We search among 13 crystals of four elements for one with a longitudinal speed of sound of 3.7 km/s within 0.2 km/s, computing one candidate at a time with MACE-MPA-0 in MACE. The table below lists the volume per atom of each candidate from earlier calculations.

```
candidate    structure  volume per atom (Å³)
Al4As3PO16         I-4                17.220
Nb2V2MoC5         R-3m                10.275
Si2AsP3O14          P1                10.148
ZrTi2MoGe4        C2/m                17.664
Al2GaIn3As6      P-4m2                26.472
LaBiTeO2          I4mm                21.602
CsKTl2O2           P-1                27.153
YCdBrO2         P2_1/m                21.823
ScBSO2              Cc                12.672
Al3InSbAs3          Cm                26.161
HfCrCN          P4/mmm                10.350
Al4GaInN6           Cm                11.625
Ti2NbCN2          Imm2                10.065
```

Among crystals of four elements, a larger volume per atom has mostly gone together with a lower longitudinal speed of sound in earlier results, and the search makes use of this. We begin with ZrTi2MoGe4 and find 5.1 km/s. The result lies above the target. We move to a larger volume per atom and choose YCdBrO2 (21.823 Å³), which yields 3.7 km/s. The value meets the target of 3.7 km/s within the tolerance, so this crystal is the one we want.